The question is which biaxial strain in the (11-20) plane gives TeO3 (R-3c) a mean nearest-neighbour distance of 1.9395 Å, within a tolerance of 0.0010 Å. Each step is a calculation with MACE-MPA-0, carried out in MACE 0.3.16. Because runs can only be performed at -4.5, -3, -1.5 and 0 %, the question comes down to choosing among these settings.

To begin with, a run at 0 % gives 1.9503 Å. So far the result is too high. Physics offers a guide here: stretching a crystal usually moves its atoms apart. Following that hint, the next run uses −3 % and yields 1.9311 Å. A straight line through the last two runs reaches the target at about −1.7 %. The nearest available setting is −1.5 %, which gives 1.9402 Å. With that, the target of 1.9395 Å is met within the tolerance, and three runs turned out to be enough.